# Selecting among crystals that contain nitrogen by formation energy

One candidate at a time, r2SCAN+D3(BJ) calculations in the unnamed plane-wave code give the formation energy of 13 crystals that contain nitrogen, until one reaches -0.9088 eV/atom within 0.0500 eV/atom. The table below collects the volume per atom of all candidates, as obtained in earlier calculations.

| candidate | structure | volume per atom (Å³) |
|---|---|---|
| Ga3BSb2N2 | Pm | 16.81 |
| TaMoN2 | P-6m2 | 10.35 |
| Hf3VN4 | Pm-3m | 11.09 |
| W2N3 | P6_3/mmc | 11.12 |
| WMoN2 | P-6m2 | 10.06 |
| VMoN2 | P-6m2 | 9.21 |
| H3Se2C4NO | P-1 | 13.06 |
| H3C4S2NO | P-1 | 12.21 |
| HfV3N4 | Pm-3m | 9.41 |
| InN | wurtzite | 15.45 |
| NbMoN2 | P-6m2 | 10.36 |
| Te2H3C4NO | P-1 | 14.53 |
| Al3BSb2N2 | Pm | 16.54 |

In crystals that contain nitrogen, the formation energy is mostly higher when the volume per atom is larger, as earlier results show. The search uses this trend to pick candidates.

First calculated is H3Se2C4NO. Its formation energy comes out as -0.0978 eV/atom. With the value too high, HfV3N4 follows, with a smaller volume per atom of 9.41 Å³. It yields -1.3225 eV/atom. Drawing a straight line through the last two results places the target near a volume per atom of 10.64 Å³. Next is NbMoN2 (10.36 Å³), which gives -0.8986 eV/atom. The value meets the target -0.9088 eV/atom within the tolerance, so this crystal is the result of the search.